**Determination of the biaxial strain in the (001) plane that gives GaIn3Te4 (I422) a specified density**

This memo describes a search for the biaxial strain in the (001) plane at which GaIn3Te4 (I422) has a density of 6.62 g/cm³, with a tolerance of 0.01 g/cm³. The calculations use LDA in Quantum ESPRESSO. Only the following settings can be evaluated: 0, +0.75, +1.5 and +2.25 %.

The search begins at 0 %, which gives 6.78 g/cm³. With the result too high, the next setting is chosen on the side indicated by physics: stretching a crystal usually lowers its density. The run at +1.5 % returns 6.62 g/cm³. The result is close enough to the target, and the search stops after two runs.